# Density of states at the Fermi level across crystals of space group I4mm: locating a match

Here 10 crystals of space group I4mm are searched for a density of states at the Fermi level of 0.150 states/eV per atom, within 0.020 states/eV per atom. PBE runs in the unnamed plane-wave code take them one after another.

Each candidate comes with a known mean atomic mass, as follows:

| candidate | mean atomic mass (u) |
|---|---|
| WSiGe | 94.9 |
| BaCaRuO4 | 48.9 |
| MoSiGe | 65.6 |
| SrCaRuO4 | 41.8 |
| CdHgSn2PbS5 | 91.8 |
| Fe2Co2Ni | 57.6 |
| ZnCdSn2PbS5 | 78.3 |
| MgCdSn2PbS5 | 74.2 |
| TaSiGe | 93.9 |
| VSiGe | 50.6 |

The choice rests on earlier results for crystals of space group I4mm. There, the density of states at the Fermi level is mostly lower where the mean atomic mass is higher. The first candidate is Fe2Co2Ni. Its density of states at the Fermi level comes out as 0.842 states/eV per atom. Above target, so WSiGe is chosen for its higher mean atomic mass of 94.9 u. It yields 0.140 states/eV per atom. Done in two runs: this crystal is the one that was looked for.